Which of 14 crystals of space group P6_322 has a density of 6.52 g/cm³, within 0.20 g/cm³? Candidates are calculated one after another with SevenNet-0, run in SevenNet 0.13.0. The mean atomic mass of each candidate is already known and is listed below.

```
candidate  mean atomic mass (u)
Y3O                        70.7
Zr3O                       72.4
Sc3O                       37.7
Zr3N                       71.9
Ni3N                       47.5
Zr3C                       71.4
Fe3N                       45.4
CO2                        14.7
Co3N                       47.7
GeO2                       34.9
SnO2                       50.2
Nb3CoS6                    53.0
Mg3N                       21.7
SiO2                       20.0
```

Among crystals of space group P6_322, a higher mean atomic mass has mostly gone with a higher density in earlier results. The choice is guided by this.

1. The search starts with Y3O, for which a density of 5.10 g/cm³ is obtained.
2. The result is too low, so a crystal with a higher mean atomic mass is taken next: Zr3O, with 72.4 u. It gives 6.58 g/cm³.

This crystal matches the target, so the search is stopped. Total: two runs.